**Finding the pressure at which Ba2TiSnO6 (P4/mmm) reaches a given lattice parameter c**

To find the pressure that gives Ba2TiSnO6 (P4/mmm) a lattice parameter c of 4.0326 Å within 0.0060 Å, I ran PBEsol calculations in VASP 6.6.1. Settings other than 0, 4, 8 and 16 GPa cannot be run.

The first setting is 0 GPa. The result is 4.0617 Å. The value so far is too high. Since pressure usually shortens the lattice parameters, the next run was 8 GPa, which gave 4.0011 Å.

The linear estimate from the last two runs is about 3.8 GPa. The closest setting available is 4 GPa, giving 4.0298 Å. That is close enough to 4.0326 Å, so no further runs are needed.

For reference, the full list of runs, oldest first:

| pressure (GPa) | c (Å) |
|---|---|
| 0 | 4.0617 |
| 8 | 4.0011 |
| 4 | 4.0298 |